Here the biaxial strain in the (001) plane is varied until the strain normal to the plane of PbTe (rock salt) comes to 0.071 %, allowing 0.010 % either way. Each run is a PBEsol calculation in VASP 6.6.1. Of all the settings one might want, only -2, -1, +1 and +2 % can actually be computed.

A first run at +2 % comes out at -0.154 %.

So far the result is too low, and because a crystal that is stretched in a plane usually gets thinner across it, the search moves to -1 %. That run gives 0.071 %.

That is within the tolerance, so -1 % is the answer, with a value of 0.071 %. The search took two runs.